At which biaxial strain in the (001) plane does the volume per atom of Co2CuS4 (spinel) reach 15.34 Å³, within 0.02 Å³? Calculations with PBE in VASP answer this. Calculations are available only at -0.8, 0, +0.8 and +1.6 %.

Starting at 0 %, the value is 15.21 Å³. So far the result is too low, and stretching a crystal usually gives it more volume. The search therefore continues with +0.8 %, giving 15.34 Å³. This is within the tolerance, so the search ends after two runs.